To find the share of Te replaced by S at which Zn4Te3Se (P-43m) has a Debye temperature of 334.4 K (within 6.0 K), I did a series of PBEsol+D3(BJ) runs with SIESTA 5.4.2. The calculations can only be run at 0, 33.3, 66.7 and 100 %.

Starting at 66.7 %, I obtained 277.0 K. Too low, then, though from one point there's no telling which way to go. I therefore did a second run at 33.3 %, which came out at 238.0 K. That step went the wrong way, so the next run was at 100 %, on the other side. It gave 333.5 K. That falls within the tolerance, so no further runs were needed.